## Selection of crystals that contain hydrogen by minimum direct gap

To find which of 13 crystals that contain hydrogen came to a minimum direct gap of 3.2 eV, within 0.1 eV, candidates were calculated singly in VASP with TASK. Structural relaxation had been done beforehand with HSE06+D3. The following table gives the known mean atomic mass of each candidate.

| candidate | mean atomic mass (u) |
|---|---|
| PH2SeC8F3 (P-1) | 17.7 |
| H3C4O (P2_1/c) | 8.4 |
| PTeH2C8F3 (P-1) | 20.9 |
| H7C11N (P2_1/c) | 8.1 |
| H4C9N2O (C2/m) | 9.8 |
| H6C8S (P2_1) | 8.9 |
| H2C9S2I2N2 (P-1) | 26.8 |
| ZnH6C2 (P2_1/c) | 10.6 |
| H5C9SClO (P-1) | 11.6 |
| H6C8O (P2_1) | 7.9 |
| H4C5 (P2_1/c) | 7.1 |
| TeH3C4 (P2_1/c) | 22.3 |
| TeH6C8 (P2_1) | 15.3 |

The choice of candidates followed earlier results for crystals that contain hydrogen, in which a higher mean atomic mass mostly came with a smaller minimum direct gap.

First, H6C8O was taken, giving a minimum direct gap of 3.4 eV. A candidate with a higher mean atomic mass was needed because the result was too high. H6C8S, with 8.9 u, gave 3.2 eV. As this crystal met the target of 3.2 eV, it was taken as the result of the search.